Screening films that contain tantalum for a target density of states near the Fermi level

The aim was to identify, among 14 films that contain tantalum, a crystal whose density of states near the Fermi level is 1.1 states/eV per atom to within 0.1 states/eV per atom, with each candidate calculated in turn by PBEsol in the unnamed code.

The following table collects the mean nearest-neighbour distances of the candidates, which are known from earlier calculations.

<table>
<tr><th>candidate</th><th>crystal structure</th><th>film</th><th>mean nearest-neighbour distance (Å)</th></tr>
<tr><td>TaWMo2(110)</td><td>Heusler</td><td>4.5 Å</td><td>2.5804</td></tr>
<tr><td>TaW(100)</td><td>Cmmm</td><td>11.2 Å</td><td>2.6963</td></tr>
<tr><td>Zr2Ta3C5(110)</td><td>–</td><td>8 Å, Zr at the surface</td><td>2.1683</td></tr>
<tr><td>Ta2CoRu(110)</td><td>P4/mmm</td><td>6.4 Å</td><td>2.5944</td></tr>
<tr><td>Ta3Mo9As4N8(10-10)</td><td>–</td><td>7 Å, As at the surface</td><td>2.2011</td></tr>
<tr><td>TaMo2(100)</td><td>Fmmm</td><td>6.3 Å</td><td>2.5829</td></tr>
<tr><td>TaSiC2(11-20)</td><td>R3m</td><td>9.6 Å</td><td>1.9051</td></tr>
<tr><td>Ta4N5(001)</td><td>I4/m</td><td>8.5 Å</td><td>2.0544</td></tr>
<tr><td>TiTa2Nb2N5(100)</td><td>C2/m</td><td>13.9 Å</td><td>2.0919</td></tr>
<tr><td>Ta2Nb3CN4(110)</td><td>I4/mmm</td><td>8.8 Å</td><td>2.1458</td></tr>
<tr><td>Ti3Ta2NbC3(11-20)</td><td>–</td><td>9 Å, Nb at the surface</td><td>2.0760</td></tr>
<tr><td>Ta3NbW(100)</td><td>–</td><td>7 Å, Nb at the surface</td><td>2.6944</td></tr>
<tr><td>ZrTa4C5(100)</td><td>C2/m</td><td>9.1 Å</td><td>2.1058</td></tr>
<tr><td>Ta2BP(11-20)</td><td>R-3m</td><td>6.7 Å</td><td>2.2601</td></tr>
</table>

Since earlier results for films that contain tantalum show that a larger mean nearest-neighbour distance mostly goes with a higher density of states near the Fermi level, the candidates are chosen with this in mind.

A first calculation for Ta4N5(001) gives 0.4 states/eV per atom.

Being too low, this led us to a candidate with a larger mean nearest-neighbour distance, namely Ta2CoRu(110) (2.5944 Å), for which the calculation gives 0.8 states/eV per atom.

With the result below the target, we turned to TaW(100), whose mean nearest-neighbour distance of 2.6963 Å is larger, and found 1.1 states/eV per atom.

This crystal is therefore the one that was looked for, and the search ends after three runs.